This part of the work searches over biaxial strain in the (001) plane for Al3InBi3As (Cm) until its strain normal to the plane matches -2.4 % to within 0.3 %, using MACE-MPA-0 calculations in MACE. We can carry out the calculations at -2.4, -1.2, +1.2 and +2.4 %, and at no other settings.

First up is the run at -2.4 %, which gives 2.7 %. So far the result is too high. Since a crystal that is stretched in a plane usually gets thinner across it, we moved to +1.2 % next, and that gave -1.3 %.

A straight line through the last two runs reaches the target at about +2.2 %. The nearest setting we can use is +2.4 %, which gives -2.6 %. That is within the tolerance, so the search ends here after three runs.